**Finding the pressure that gives Rh (fcc) a chosen Fermi velocity**

Let's find the pressure at which the Fermi velocity of Rh (fcc) hits 6.464 ×10⁵ m/s, within 0.030 ×10⁵ m/s. We use SIESTA with LDA for each run. We took the structures as relaxed with PBEsol and did not relax them again. The settings we can run are 0, 5, 10, 15 and 20 GPa, and those are the only ones available to us.

First we try 0 GPa. The result is 6.189 ×10⁵ m/s. Starting at the edge of the available settings gave a value below what we want. Nothing lies past that edge, so the search can only continue inward, with 5 GPa. That run gives 6.331 ×10⁵ m/s. The linear estimate from the last two runs is about 9.7 GPa. We take 10 GPa, the nearest setting we have, which gives 6.462 ×10⁵ m/s. Close enough, so no further runs are needed.